A band gap of 1.949 eV, within 0.080 eV, is sought among 12 films that contain aluminium. The band gap of each candidate is obtained separately from a PBEsol calculation in Quantum ESPRESSO. Earlier calculations have already provided the mean nearest-neighbour distance of every candidate, summarised in the table that follows.

```
candidate	crystal structure	film	mean nearest-neighbour distance (Å)
Al5Ni2IrRu2(110)	P4mm	4.2 Å	2.4951
AlGa3As2P2(010)	Cm	3.9 Å	2.3248
Al3SbAs2(010)	Imm2	12.4 Å	2.4855
AlN(10-10)	wurtzite	5.4 Å	1.7958
AlPt(001)	P2_13	9.7 Å	2.5373
ScAlInN3(010)	Imm2	4.5 Å	2.1118
AlBN2(010)	Cm	6.8 Å	1.5642
AlB2N3(100)	I-4m2	5.4 Å	1.5023
AlInAs2(100)	Pmn2_1	4.2 Å	2.4573
Al2AsP(11-20)	R3m	7.9 Å	2.3633
AlIn4N5(110)	C2/m	12.1 Å	2.1217
AlCu(10-10)	R-3m	7.1 Å	2.4707
```

Earlier results for films that contain aluminium show that those with a larger mean nearest-neighbour distance mostly have a smaller band gap, and this guides the choice of candidates.

The first candidate is ScAlInN3(010), with a calculated band gap of 1.349 eV.

That is too low, so a crystal with a smaller mean nearest-neighbour distance is chosen next: AlBN2(010), whose mean nearest-neighbour distance is 1.5642 Å. It gives 1.909 eV.

This result lies within the tolerance, and the crystal is the one sought.